Task: find the biaxial strain in the (001) plane at which ZrS3 (P2_1/m) has a band gap of 1.02 eV, give or take 0.02 eV. Each run uses rVV10 in the unnamed plane-wave code. Bear in mind that the runs are limited to -2, -1, 0, +1 and +2 %.

We start at +2 %. The result is 1.27 eV. Starting at an extreme setting gave a value that was too high. Only one direction is now open. The next run uses 0 % and returns 1.16 eV. On a straight line through the last two results, the target lies at about −2.5 %. At −2 %, the nearest available setting, we get 0.89 eV. A straight line through the last two runs reaches the target at about −1.0 %. The nearest setting available is −1 %. It gives 1.03 eV. The target is met, so the search finishes.

All of these runs are collected in the following table. They appear in the order they were carried out.

| strain (%) | band gap (eV) |
|---|---|
| 2 | 1.27 |
| 0 | 1.16 |
| −2 | 0.89 |
| −1 | 1.03 |